The goal is a Fermi velocity of 3.65 ×10⁵ m/s, within 0.20 ×10⁵ m/s, among 16 crystals that contain indium. Each candidate is calculated in turn, using LAK in VASP 6.6.1. Before these calculations, the crystal structures were relaxed with PBEsol.

Known values of mean atomic mass for all candidates:

```
candidate,structure,mean atomic mass (u)
InPt3,Cu3Au type,175
InPd2Ge,C222,100
InCuAgPt,Pmmm,120
InBSb2,P3m1,92
Ti2In,I4/mmm,70
InFeAgPd,F-43m,96
InAuO2,P3m1,86
In2Ni,P-3m1,96
BaInPt,P-6m2,149
In2Au,CdI2 type,142
InFeCo2,Heusler,72
In2AsN,R3m,80
In2SbP,R-3m,96
In2CO,P3m1,64
In2CoCu,P4/mmm,88
TiIn,P4/mmm,81
```

Guiding the search is a trend seen earlier in crystals that contain indium, whose members with a higher mean atomic mass mostly show a higher Fermi velocity.

The first candidate is TiIn, with a Fermi velocity of 4.44 ×10⁵ m/s. With the result too high, we turn to Ti2In, which has a lower mean atomic mass (70 u). Result: 2.81 ×10⁵ m/s. Below target, so we choose a higher mean atomic mass. In2AsN (80 u) gives 3.60 ×10⁵ m/s. That matches the target of 3.65 ×10⁵ m/s, and the search among crystals stops here.